**A crystal with a set elastic constant C44 among crystals of space group I4_1/amd**

16 crystals of space group I4_1/amd are candidates. Target elastic constant C44: 76 GPa, within 4 GPa. Each is calculated in turn with PET-OMAD-S in UPET.

From earlier calculations, the candidates have the following volumes per atom.

```
candidate,volume per atom (Å³)
HfNbC2,11.565
BaCu2O2,16.138
CaCrS4,23.569
YPO4,11.883
Ge2C,15.127
TiAl,16.026
InPO4,11.078
LuPO4,11.711
Sn,26.780
SiGe2,21.694
Al2Mo,14.843
YTaO4,14.445
LiInO2,10.947
TiO2,11.295
AlAg,16.121
LaVO4,15.463
```

For crystals of space group I4_1/amd, earlier results link a larger volume per atom mostly to a lower elastic constant C44, which guides the next choice. Run 1 is TiAl, with elastic constant C44 at 55 GPa. The value lies below the target, and a candidate with a smaller volume per atom is taken: YPO4 (11.883 Å³), which gives 72 GPa. This crystal meets the target of 76 GPa within tolerance. Search ends.